# Which of the crystals of space group I-4 has the formation energy we want?

Among 12 crystals of space group I-4, the aim is one with a formation energy of -2.896 eV/atom, give or take 0.100 eV/atom. The formation energy is calculated with SevenNet-0 in SevenNet for one candidate after another. Each candidate's mean nearest-neighbour distance has been calculated before, and the values are listed below.

```json
[
  {"candidate": "TaOsAs2O8", "mean nearest-neighbour distance (Å)": 1.95},
  {"candidate": "SrCaZrRuO6", "mean nearest-neighbour distance (Å)": 2.12},
  {"candidate": "ZnAg2SnS4", "mean nearest-neighbour distance (Å)": 2.43},
  {"candidate": "ZrGeSn2O8", "mean nearest-neighbour distance (Å)": 1.96},
  {"candidate": "Zr2NbSiO8", "mean nearest-neighbour distance (Å)": 1.87},
  {"candidate": "K2BaGeO4", "mean nearest-neighbour distance (Å)": 2.13},
  {"candidate": "TaOsSb2O8", "mean nearest-neighbour distance (Å)": 1.96},
  {"candidate": "Al5As4P", "mean nearest-neighbour distance (Å)": 2.43},
  {"candidate": "ZnAl2Se4", "mean nearest-neighbour distance (Å)": 2.43},
  {"candidate": "ZrHfGeSnO8", "mean nearest-neighbour distance (Å)": 1.95},
  {"candidate": "SrZrHfPbO6", "mean nearest-neighbour distance (Å)": 2.20},
  {"candidate": "TaOsBi2O8", "mean nearest-neighbour distance (Å)": 1.97}
]
```

Among crystals of space group I-4, a larger mean nearest-neighbour distance has mostly gone together with a higher formation energy in earlier results, and that pattern guides the search.

A calculation for ZnAl2Se4 opens the search and yields -0.854 eV/atom. Since the value is above the target, TaOsAs2O8 follows, its mean nearest-neighbour distance of 1.95 Å being smaller. It returns -1.264 eV/atom. Above the target, then. Next in line is Zr2NbSiO8, chosen for its smaller mean nearest-neighbour distance of 1.87 Å, and it gives -2.939 eV/atom. This crystal fits, and the search ends here.